**Sc3Al3Ga2P8 (Cmm2): the biaxial strain in the (001) plane required for a prescribed mean nearest-neighbour distance**

Calculations at the r2SCAN level in VASP were used to locate the biaxial strain in the (001) plane at which Sc3Al3Ga2P8 (Cmm2) attains a mean nearest-neighbour distance of 2.402 Å, to within 0.001 Å. Runs can be carried out only at -1.6, -0.8, 0, +0.8 and +1.6 %, with no intermediate settings.

At 0 %, the initial run returns 2.412 Å. With the current value too high, the choice of the next setting follows from the fact that stretching a crystal usually moves its atoms apart. Accordingly, −1.6 % is calculated next and yields 2.402 Å. The result lies close enough to 2.402 Å to fall within the tolerance, and no further runs are needed.